This section identifies which of 15 crystals that contain oxygen has a maximum zone-centre phonon frequency without LO shift of 951.27 cm⁻¹, within 30.00 cm⁻¹. The maximum zone-centre phonon frequency without LO shift is calculated for one candidate at a time with r2SCAN+D4 in the unnamed code.

The table below lists the volume per atom of each candidate, taken from earlier calculations.

| candidate | structure | volume per atom (Å³) |
|---|---|---|
| La4TeSO4 | Cmmm | 21.0 |
| Mg2ZnO3 | P-3m1 | 9.4 |
| BiO2 | C2/c | 14.1 |
| SiO2 | P4_2/mnm | 7.7 |
| Ca2MgO3 | P-3m1 | 12.2 |
| SrO | rock salt | 17.1 |
| CsSe2O6 | Fd-3m | 13.0 |
| Na2TlAgO2 | I4mm | 17.2 |
| SiO2 | C222_1 | 14.4 |
| LuGaO3 | R-3 | 11.4 |
| BaSrO4 | Cmmm | 15.2 |
| KBiO2 | P4mm | 17.4 |
| MgSiO3 | Cmcm | 8.1 |
| Au2SO4 | Fddd | 16.2 |
| SrCa2O3 | Immm | 15.7 |

In earlier work on crystals that contain oxygen, crystals with a larger volume per atom were mostly found to have a lower maximum zone-centre phonon frequency without LO shift. The search uses this tendency to select candidates.

For the first candidate, CsSe2O6, the calculation gives 544.78 cm⁻¹. A result below the target calls for a crystal with a smaller volume per atom. The next candidate, SiO2 (P4_2/mnm) (7.7 Å³), gives 963.90 cm⁻¹. This crystal thus meets the target of 951.27 cm⁻¹ within the tolerance and ends the search after two runs.